**Solution: the shear strain between [010] and [100] needed for a given minimum direct gap of Si5Ge6Sn (Pm)**

The task is to find the shear strain between [010] and [100] at which Si5Ge6Sn (Pm) has a minimum direct gap of 0.864 eV, to within 0.009 eV. The minimum direct gap is calculated with HSE06 in VASP. The structures used here come from an earlier relaxation with PBE. We are restricted to runs at 0, +1.8, +3.6 and +5.4 %.

Starting at +1.8 %, we obtain 0.931 eV.

The value is above the target. With only one run, the direction is not yet known, so we try +5.4 % as well and obtain 0.793 eV.

A straight line through the last two runs reaches the target at about +3.5 %. The nearest available setting is +3.6 %, which gives 0.868 eV.

That result is close enough to 0.864 eV, and the search stops after three runs.

Here are all the runs in the sequence in which they were done.

```
strain (%),minimum direct gap (eV)
1.8,0.931
5.4,0.793
3.6,0.868
```